## Search over strain along [0001] under uniaxial stress for the uniaxial stress of AlGaIn2N4 (P3m1)

Which strain along [0001] under uniaxial stress brings the uniaxial stress of AlGaIn2N4 (P3m1) to −6.26 GPa, within 0.70 GPa? PET-MAD-S 1.6+D3(BJ) calculations in UPET are made at several settings to find out. The available settings are limited to -2.4, -1.2, +1.2 and +2.4 %.

A first calculation at +1.2 % yields 3.52 GPa. So far the value was too high. The next setting, −1.2 %, lies on the side indicated by the fact that more stretching needs more tensile stress. Its result was −3.24 GPa. A linear estimate points to roughly −2.3 %, so the next run is at the nearest setting, −2.4 %. It gives −6.39 GPa. This meets the target of −6.26 GPa within the tolerance, and the search stops after three runs.